**The volume per atom of Ga2In2Se3S (P3m1) as a function of strain along [11-20] under uniaxial stress**

This section reports on a search for the strain along [11-20] under uniaxial stress at which Ga2In2Se3S (P3m1) attains a volume per atom of 25.454 Å³, with a tolerance of 0.020 Å³. All runs use PBEsol+D3 in SIESTA. The runs are restricted to -3, -2, -1 and 0 %, and no other settings are available.

The initial run was made at 0 % and produced 25.731 Å³. It is established that stretching a crystal usually gives it more volume. Given that the value so far is too high, the next setting to examine is -1 %, and its result is 25.602 Å³. A linear estimate from the last two results places the target at about -2.1 %. The run was made at -2 %, the closest setting available, and yielded 25.463 Å³. This value agrees with the target of 25.454 Å³ within the tolerance, and the search ends here.

A summary of every run described above follows, listed in the order in which the runs were completed.

```
strain (%)  volume per atom (Å³)
0                         25.731
-1                        25.602
-2                        25.463
```